## Biaxial strain in the (110) plane required for a given band gap of Ce2SiSnO8 (I-4m2)

At which biaxial strain in the (110) plane does Ce2SiSnO8 (I-4m2) attain a band gap of 3.708 eV, within 0.009 eV? The question was addressed by a series of PBE0 calculations in the unnamed plane-wave code. These calculations start from structures relaxed with a different method, PBE. Of all conceivable settings, runs are possible only at -2, -1, 0, +1 and +2 %.

The search was started at 0 %, where a value of 3.666 eV was obtained. The value falls short of the target, and with a single point the direction of change is unknown. A second calculation at +1 % gave 3.618 eV. A straight line through the last two runs reaches the target at about -0.9 %. The nearest available setting, -1 %, gave 3.707 eV. This is within the tolerance of the target, and the search was ended after three runs.